This page records a search for the biaxial strain in the (110) plane that brings the volume per atom of FeCo2Pd (P4mm) to 12.543 Å³ (tolerance 0.010 Å³), using EAM in LAMMPS 22 Jul 2025. The only settings available for runs are 0, +1.2, +2.4 and +3.6 %.

The first run, at 0 %, gives 12.283 Å³. The result so far is too low. Since stretching a crystal usually gives it more volume, I moved to +2.4 %, which gives 12.479 Å³. From a linear estimate over the last two runs, the target should be near +3.2 %. The nearest setting I can use is +3.6 %: 12.545 Å³. This lies within the tolerance, which ends the search after three runs.